The task is to find, among 8 crystals of space group R3m, a crystal whose transverse speed of sound is 1.713 km/s to within 0.030 km/s. The transverse speed of sound is computed with PET-OMat-S in UPET 0.3.1, one crystal after another. The volume per atom of every candidate is already known from previous calculations. The values are collected here:

```
candidate     volume per atom (Å³)
Cs2MoBr3Cl3                   35.7
Ga4InAs5                      25.0
Co2Ni2RuSi10                  13.4
GaIn3SbAs3                    29.7
Cd4HgS5                       26.3
Zn2TeSe                       26.6
NaBiPI                        30.1
Cd5Se4S                       29.1
```

For crystals of space group R3m, earlier results suggest a simple rule: a larger volume per atom usually means a lower transverse speed of sound. We let this rule steer the search.

The first calculation, for Cd4HgS5, gives 1.840 km/s. The value exceeds the target, so Zn2TeSe, with a larger volume per atom of 26.6 Å³, comes next and gives 2.093 km/s. The result for Zn2TeSe moved away from the target, against the rule of thumb. So the volume per atom is not all that counts, and we continue the search. A crystal with a larger volume per atom was needed after this high value, and NaBiPI, at 30.1 Å³, was calculated, giving 1.716 km/s. This is the crystal that meets the target of 1.713 km/s, so the search is complete.